This search aims to identify, among 12 point defects in crystals that contain zinc, one whose substitution energy equals -0.658 eV within 0.100 eV. The substitution energy of each candidate is computed individually with PBEsol in VASP. The change in volume per atom of each candidate is known from earlier calculations and is listed below.

| candidate | crystal structure | defect | change in volume (%) |
|---|---|---|---|
| ZnSnP2 | I-42d | Ni-doped, cell of 32 atoms | -1.52 |
| MgZn2O3 | P3m1 | Fe-doped, cell of 36 atoms | 0.34 |
| Zn2SeS | P3m1 | Cl-doped, cell of 32 atoms | 1.11 |
| MgZnSi2O6 | R3 | Ga-doped, cell of 40 atoms | 1.69 |
| MgZnO2 | P4/mmm | In-doped, cell of 32 atoms | 4.01 |
| Zn2CdSeS2 | P3m1 | Li-doped, cell of 24 atoms | -3.13 |
| Mg3Zn3Se5O | R3 | In-doped, cell of 24 atoms | 2.26 |
| NaZnH3 | cubic perovskite | Cd-doped, cell of 40 atoms | 0.80 |
| MgZn2 | P6_3/mmc | Pb-doped, cell of 36 atoms | 1.99 |
| ZnTe | zinc blende | As-doped, cell of 32 atoms | -1.69 |
| Cu2ZnSnSe4 | I-42m | Te-doped, cell of 32 atoms | 2.10 |
| ZnHgSeS | Pmm2 | Al-doped, cell of 32 atoms | -0.37 |

The choice of the next candidate is guided by earlier results for point defects in crystals that contain zinc, in which a larger change in volume per atom is mostly accompanied by a higher substitution energy.

For Cl-doped Zn2SeS, the first candidate, the result is 1.250 eV.

This is above the target, so a crystal with a smaller change in volume per atom is taken next. The choice is Ni-doped ZnSnP2, whose change in volume per atom is -1.52 %, and it gives 0.535 eV.

Because the result lies above the target, the choice falls on a crystal with a smaller change in volume per atom, namely Li-doped Zn2CdSeS2 (-3.13 %). The calculated value is -0.706 eV.

This satisfies the tolerance, so the crystal is the one sought. The search required three runs in total.